Which pressure gives Nb2Co7 (C2/m) the wanted lattice parameter b

This entry records a search over pressure for Nb2Co7 (C2/m). The target is a lattice parameter b of 7.905 Å, within 0.008 Å, and each run is a PBEsol calculation in VASP. The available runs cover 0, 5, 10 and 15 GPa and nothing in between.

Starting at 0 GPa, I obtain 7.960 Å. At this point the value was too high, and it is known that pressure usually shortens the lattice parameters. Following that, I tried 5 GPa, which gave 7.905 Å. This lies close enough to the target of 7.905 Å, and I stopped after two runs.